The volume per atom of Cu5Ag4Sn2Sb (Cm) depends on the biaxial strain in the (001) plane. Runs with PBEsol in VASP are used to find where it comes to 15.64 Å³, within 0.02 Å³. Runs can only be done at -4.5, -3, -1.5 and 0 %. Nothing in between is available.

The search begins at 0 %, with a result of 15.97 Å³.
So far the result is too high. It is known that stretching a crystal usually gives it more volume. This points to -3 % as the next setting, and it gives 15.71 Å³.
The linear estimate from the last two runs puts the target near -3.8 %. We run at -4.5 %, the closest setting, and obtain 15.65 Å³.
The target of 15.64 Å³ is met within the tolerance, and the search finishes after three runs.

For reference, the runs are collected here in the order in which they were carried out.

```json
[
  {"strain (%)": 0, "volume per atom (Å³)": 15.97},
  {"strain (%)": -3, "volume per atom (Å³)": 15.71},
  {"strain (%)": -4.5, "volume per atom (Å³)": 15.65}
]
```